I am looking for a crystal among 9 crystals of four elements whose band gap is 5.7 eV, within 0.2 eV. Each candidate is calculated in turn with PBE0@PBE in GPAW. The structures used here come from earlier relaxations with PBEsol.

For all candidates the mean atomic mass is known in advance:

| candidate | mean atomic mass (u) |
|---|---|
| MgZnGe2O4 (P3m1) | 37.37 |
| MgZn2Te2Se (Imm2) | 81.54 |
| SrLi2SiO4 (P3_121) | 24.20 |
| Y8Te3SO8 (P4/mmm) | 62.70 |
| Ba2NaBrO6 (Fm-3m) | 47.35 |
| Sr3CaAl6O13 (R3m) | 29.25 |
| K2Be2SbAs (P-6m2) | 48.82 |
| Al3GaB2N6 (P31m) | 21.36 |
| La2CdSnO6 (P2_1/c) | 60.49 |

The choice is guided by earlier results for crystals of four elements. In these, crystals with a higher mean atomic mass mostly have a smaller band gap. Al3GaB2N6 is calculated first and gives 6.0 eV. Too high, so I pick SrLi2SiO4, whose mean atomic mass is higher at 24.20 u. Its result is 7.3 eV. SrLi2SiO4 does not follow the rule of thumb: its result moved away from the target. So mean atomic mass is not the whole story. The search goes on. Since the value is too high, a higher mean atomic mass is needed. MgZnGe2O4 has 37.37 u and gives 2.1 eV. A linear estimate from the last two results gives a mean atomic mass of about 28.25 u. The closest remaining candidate is Sr3CaAl6O13 (29.25 u). Its result is 5.8 eV. The search is complete after four runs, since this crystal is the one that was looked for.